We want to find the pressure at which W (bcc) attains a density of 18.960 g/cm³, to within 0.030 g/cm³. This is done with a series of calculations using PBE in GPAW. For this question we are restricted to runs at 0, 3, 6 and 9 GPa.

The search opens with a run at 3 GPa, and the result is 19.125 g/cm³.

The result up to this point is too high. It is known that pressure raises the density, so the setting has to be shifted accordingly, and with 0 GPa the calculation gives 18.940 g/cm³.

The result is close enough to the target value of 18.960 g/cm³ to fall within the tolerance, and the search is complete after two runs.

By interpolating between the results, we estimate that 18.960 g/cm³ exactly would correspond to about 0.32 GPa.